To find the biaxial strain in the (0001) plane that brings the volume per atom of Sn2SeS3 (P3m1) to 22.84 Å³ (within 0.07 Å³), I ran a series of PBE+D3(BJ) calculations in VASP 6.6.1. The only settings I can do runs at are -3.6, -2.4, -1.2 and 0 %.

My first run was at -2.4 %, which gives 22.68 Å³.

At this point the value is too low. Since stretching a crystal usually gives it more volume, I moved to 0 %, which gave 23.39 Å³.

The results at -2.4 % and 0 % are on either side of the target, so I picked -1.2 % in between and got 23.03 Å³.

Between the neighbouring settings -2.4 % and -1.2 %, the result crosses 22.84 Å³, yet both miss the tolerance. The best I have is -2.4 %, at 22.68 Å³. If you draw a straight line between the two, it reaches 22.84 Å³ at about -1.9 %.